A target Young's modulus among crystals that contain tin

Out of 13 crystals that contain tin, we want the one with a Young's modulus of 79 GPa, within 8 GPa. Candidates are calculated in turn with MACE-MPA-0, using MACE.

Earlier calculations provide the volume per atom for every candidate, listed in the following table.

\begin{tabular}{lrr}
\hline
candidate & structure & volume per atom (Å³) \\
\hline
GaSn11 & Cm & 27.7 \\
YMn6Ge4Sn2 & P-6m2 & 16.0 \\
InAuPdSn & P3m1 & 22.0 \\
CoRuSn2 & P6/mmm & 18.5 \\
Mg2GeSnN4 & Pc & 13.3 \\
Li4ZnAg2Sn & R3m & 16.9 \\
Li2CdSi2Sn & R3m & 20.4 \\
Si7Ge7SnC & R3m & 21.0 \\
Hf4TiSiGeSnO16 & Pmmm & 11.4 \\
WSiSn & Cmcm & 16.3 \\
MgTiZnSnO6 & R3 & 11.3 \\
Cu3Au5Sn8 & C2/m & 22.1 \\
Ni2AuSn & P4/mmm & 14.8 \\
\hline
\end{tabular}

Earlier results for crystals that contain tin show that those with a larger volume per atom mostly have a lower Young's modulus. We use this to choose the next candidate. Starting with Hf4TiSiGeSnO16, we get 258 GPa. Too high, which points to a larger volume per atom. Cu3Au5Sn8, at 22.1 Å³, gives 52 GPa. Too low. We move to a smaller volume per atom and take Si7Ge7SnC, with 21.0 Å³, which gives 82 GPa. This is the crystal we were after, found after three runs.